At which strain along [100] under uniaxial stress does the volume per atom of Ba2ZrTiO6 (P4/mmm) come to 13.527 Å³, within 0.020 Å³? Calculations with PET-OMAD-S, run in UPET, are used to answer this. The available settings are limited to -1.2, 0, +1.2 and +2.4 %.

The first run is made at 0 %. Result: 13.571 Å³.

The value so far is too high. Since stretching a crystal usually gives it more volume, -1.2 % was run next. It gave 13.488 Å³.

The search ends without a match. Between -1.2 % and 0 %, which are adjacent settings, the target of 13.527 Å³ is crossed, but neither result is within the tolerance. Closest: -1.2 %, giving 13.488 Å³. By linear interpolation, the target would be reached at about -0.6 %.